**Finding the biaxial strain in the (0001) plane at which LiI (wurtzite) reaches a chosen volume per atom**

This part asks at which biaxial strain in the (0001) plane the volume per atom of LiI (wurtzite) comes to 34.280 Å³, with a tolerance of 0.070 Å³. To answer this, calculations were run with PBE in VASP 6.6.1. No settings other than -1.2, 0, +1.2 and +2.4 % can be used in the calculations.

The first run, at 0 %, gives 33.400 Å³. At this stage the value is too low. Since stretching a crystal usually gives it more volume, the search moved to +2.4 %, and the calculation there gave 34.288 Å³. This meets the target of 34.280 Å³ within the tolerance, and the search ends.